Dependence of the band gap of Si3GeO8 (C2/m) on biaxial strain in the (100) plane

Calculations with PBE0@PBE in GPAW are used to find the biaxial strain in the (100) plane at which Si3GeO8 (C2/m) attains a band gap of 6.0 eV, to within 0.1 eV. The crystal structures were relaxed beforehand with PBE. Runs can be carried out at -3, -1.5, 0, +1.5 and +3 %, and at no other setting.

At 0 %, the initial run gives 6.3 eV.

To learn which way to move from a value above the target, a second calculation is carried out at +1.5 %. It gives 6.0 eV.

With 6.0 eV at +1.5 %, the target of 6.0 eV is reached after two runs.